Screening crystals that contain phosphorus for a target band gap

There are 15 crystals that contain phosphorus. We need one with a band gap of 0.449 eV within 0.070 eV. Each candidate is run separately with revPBE in Quantum ESPRESSO. Structures were not relaxed in these runs. They had been relaxed earlier with PBEsol.

The search starts from the known mean atomic mass of each crystal, listed here.

```
candidate          mean atomic mass (u)
Sn2P2O7 (P2_1/c)                     37
BaMnBiP (I4/mmm)                    108
Au2P3 (C2/m)                         97
AlGa3P4 (P-43m)                      45
GaP (zinc blende)                    50
Al3P2N (Imm2)                        26
AlGa5Sb3P3 (R3)                      69
AlGa2AsP2 (I-4m2)                    51
In5SbAs2P2 (R3m)                     91
In2AsP (R3m)                         84
Li2AgP (P6_3/mmc)                    38
Al4AsP3 (R3m)                        34
GaP (wurtzite)                       50
PbPTe3 (P2_1/c)                     124
In3SbAsP (Imm2)                      95
```

For crystals that contain phosphorus, earlier results show a trend: those with a higher mean atomic mass mostly have a smaller band gap. The search uses this.

Start: Sn2P2O7, with a band gap of 3.393 eV.

The result is above target. We move to a higher mean atomic mass and pick PbPTe3 (124 u). Result: 0.463 eV.

This is the crystal in question, and the search is done.